### BN (zinc blende): reaching a target minimum direct gap by varying the shear strain ε_xy

Target: a minimum direct gap of 9.57 eV for BN (zinc blende), within 0.03 eV. The shear strain ε_xy is varied. Runs use r2SCAN in the unnamed plane-wave code. Runs are available only at 0, +0.29, +0.57, +0.86, +1.14, +1.43, +1.71 and +2 %.

Run 1 at +1.14 % gives 9.23 eV. The result is too low. One point does not give a direction. So the next run is at +0.86 %, giving 9.32 eV. A straight line through the last two runs reaches the target at about +0.08 %. The nearest setting available is 0 %. It gives 9.59 eV. This is within the tolerance. The search ends.